For NiPd (P4/mmm), the thickness of a film with (110) faces was sought at which the density of states near the Fermi level equalled 1.69 states/eV per atom to within 0.01 states/eV per atom. The density of states near the Fermi level was calculated with PBEsol using the unnamed code. Only the settings 5.6, 7.5, 9.4 and 11.3 Å were accessible to the calculations.

Starting at 11.3 Å, the calculation gave a value of 1.59 states/eV per atom.
Since the first run already lay at an end of the range and fell below the target, the remaining choices lay on a single side. The search moved to 9.4 Å, where the result was 1.65 states/eV per atom.
Continuing in the same direction, the next calculation was carried out at 7.5 Å and gave 1.67 states/eV per atom.
The change was in the right direction but insufficient, so the setting was moved on to 5.6 Å, which gave 1.69 states/eV per atom.
The value was within the tolerance, so the search concluded after four runs.